At what biaxial strain in the (010) plane is the maximum atomic spin moment of V2MnO6 (C2/m) equal to 3.979 μB, within 0.004 μB? PBEsol calculations in GPAW 26.7.0 give the answer. Runs are possible only at the following settings: -3, -2, -1 and 0 %.

The search starts at 0 %, with a result of 4.033 μB.

Starting at the extreme setting left a value that is too high. Every remaining setting lies on one side. The next run uses −2 % and gives 3.980 μB.

Close enough to the target. Search finished after two runs.